Consider LiNbS3 (R3c). Calculations with r2SCAN+D3(BJ)-ATM in the unnamed plane-wave code are used to find the biaxial strain in the (0001) plane at which its effective hole mass equals 0.72 mₑ, to within 0.01 mₑ. Only the settings -4.5, -3, -1.5 and 0 % are open to calculation, so the search proceeds over this list alone.

Our first run is made at 0 %, and it gives 0.81 mₑ.

The value from the first run, made at an extreme setting, is too high. Because no setting lies further out on that side, the search must turn toward the others, and the next run, with -1.5 %, gives 0.72 mₑ.

The result lies within the tolerance, and the search for 0.72 mₑ is complete after two runs.